### Volume per atom of Zn3CdTe4 (Amm2) as a function of strain along [001] under uniaxial stress

The question is this. At what strain along [001] under uniaxial stress does the volume per atom of Zn3CdTe4 (Amm2) reach 29.71 Å³, within 0.01 Å³? We answer it with AM05 calculations in SIESTA. Bear in mind that the runs are limited to 0, +0.8, +1.6 and +2.4 %.

To begin, we take 0 %. This yields 29.59 Å³.

So far the value is too low. Since stretching a crystal usually gives it more volume, the search moves to +0.8 %. The result is 29.65 Å³.

Fit a straight line to the last two points. It meets the target at about +1.60 %. So the next run is at +1.6 %, the nearest setting, and gives 29.71 Å³.

The target is met, so the search finishes.